Which of 9 crystals that contain aluminium has a maximum zone-centre phonon frequency without LO shift of 252 cm⁻¹, to within 20 cm⁻¹? The maximum zone-centre phonon frequency without LO shift is calculated for one candidate after another with rVV10 in the unnamed plane-wave code.

Earlier calculations already provide bulk modulus for all candidates, summarised in this table.

| candidate | structure | bulk modulus (GPa) |
|---|---|---|
| Al4TeSeS2 | P3m1 | 32 |
| AlN | P-6m2 | 91 |
| AlSnTe3 | P-31m | 27 |
| Al2TeSe | R3m | 28 |
| AlGa2B2N5 | Imm2 | 224 |
| Al2Cd2Se5 | P-3m1 | 40 |
| Al2Se5 | C2/m | 23 |
| AlGeTe3 | P-31m | 29 |
| Zn2Al2Se5 | P-3m1 | 41 |

The choice of candidates draws on earlier results for crystals that contain aluminium, in which those with a higher bulk modulus mostly show a higher maximum zone-centre phonon frequency without LO shift.

The first candidate is Zn2Al2Se5, with a maximum zone-centre phonon frequency without LO shift of 440 cm⁻¹. Since the result is above the target, AlSnTe3 is chosen next for its lower bulk modulus of 27 GPa. Its result is 249 cm⁻¹. This crystal is the one that was looked for, and the search ends here.